This experiment determines, with PBE in VASP, the strain along [111] under uniaxial stress at which CoSi2 (fluorite) has a maximum zone-centre phonon frequency without LO shift within 0.30 cm⁻¹ of 330.74 cm⁻¹. No setting other than -1, 0, +1 and +2 % can be used in the runs.

Starting at 0 %, the calculation yields 331.67 cm⁻¹.

Too high. To learn which direction lowers it, the next run is at -1 %, which gives 339.73 cm⁻¹.

Wrong direction, reversed. Next run at +1 %: 330.90 cm⁻¹.

The value is within the tolerance, which ends the search after three runs.